We want the lattice parameter a of AlAuO2 (R-3m) to be 2.8527 Å, within 0.0010 Å. The question is which pressure gives this. Calculations with PBE in VASP answer it. The runs can be done at 0, 1.5, 3 and 6 GPa. No other settings are possible.

The first run is at 0 GPa. It gives 2.8686 Å. The value so far is too high. We know that pressure usually shortens the lattice parameters. So the next setting is 1.5 GPa, on the side this points to. It gives 2.8607 Å. A linear estimate from the last two runs gives about 3.0 GPa. The nearest available setting is 3 GPa. There we get 2.8531 Å. This meets the target of 2.8527 Å within the tolerance. The search took three runs.